This section looks for the biaxial strain in the (0001) plane at which the minimum direct gap of MgZnGe2O6 (R3) comes to 4.88 eV (to within 0.03 eV). The calculations use HSE06@PBE in GPAW. The geometries were not relaxed with the method used here but beforehand with PBEsol. Calculations can be run only at the following settings: -2, -1, 0, +1 and +2 %.

A first calculation at 0 % yields 4.98 eV.

Too high, then. Since one run alone does not indicate the direction, we make a second at -1 % and obtain 5.13 eV.

A linear estimate from the last two runs puts the target at roughly +0.7 %. We therefore run at +1 %, the closest available setting, and obtain 4.81 eV.

Since 0 % and +1 % are adjacent settings whose results lie on opposite sides of 4.88 eV, and neither is close enough, no setting satisfies the tolerance. The best available is +1 %, which gives 4.81 eV. Linear interpolation suggests the target would lie at about +0.6 %.